# Search over biaxial strain in the (001) plane for a target in-plane stress of Hf2VCN2 (Immm)

The aim is to find the biaxial strain in the (001) plane at which Hf2VCN2 (Immm) has an in-plane stress of -10.54 GPa, within 1.00 GPa. Each run is a PET-MAD-S 1.6 calculation in UPET 0.3.1. Calculations are limited to -2.4, -1.2, +1.2 and +2.4 %.

Starting at -2.4 % gives -13.72 GPa. Because more stretching needs more tensile stress, a value that is too low calls for a move toward -1.2 %. That run gives -6.34 GPa. Result: no setting within tolerance. Best available is -2.4 % at -13.72 GPa. The target of -10.54 GPa falls between -2.4 % and -1.2 %, and a linear fit between them gives about -1.9 %.